# Picking from crystals of space group Fm-3m that contain bromine a crystal with the right lattice parameter a

Among 10 crystals of space group Fm-3m that contain bromine, the aim was to find one whose lattice parameter a is 11.09 Å, give or take 0.07 Å. Each candidate was calculated in turn with PBEsol, using VASP. The mean atomic mass of every candidate is already known and is listed below.

| candidate | mean atomic mass (u) |
|---|---|
| K2TlSbBr6 | 88 |
| Li3WBr6 | 68 |
| Cs3HoBr6 | 104 |
| Cs2AgSbBr6 | 97 |
| K2TeBr6 | 76 |
| Cs2AgBiBr6 | 106 |
| Cs2InSbBr6 | 98 |
| K2GaTlBr6 | 83 |
| Cs3LuBr6 | 105 |
| Na2OsBr6 | 80 |

Past results for crystals of space group Fm-3m that contain bromine show the mean atomic mass and lattice parameter a rising together for the most part, with a higher mean atomic mass generally meaning a larger lattice parameter a. That shaped the order of the search.

1. First up was Na2OsBr6, at 10.03 Å.
2. That is too low, so the next candidate had a higher mean atomic mass: Cs2InSbBr6, at 98 u. It gave 11.50 Å.
3. A straight line through the last two results puts the target at a mean atomic mass of about 93 u. Of those left, Cs2AgSbBr6 comes nearest with 97 u, and it gave 11.08 Å.

This crystal fits the target, so no further candidates needed checking.